Calculations with PET-MAD-S 1.6 in UPET 0.3.1 are used to find the share of Ga replaced by Al that brings the lattice parameter b of GaAuTe2 (R3m) to 4.468 Å, within 0.001 Å. Calculations can be done at 0, 33.3, 66.7 and 100 % and at no other setting.

The first run, at 33.3 %, gives 4.461 Å.
With the value too low and the direction unknown after one run, the next run is at 100 %. It yields 4.468 Å.
This is within the tolerance, and the search ends.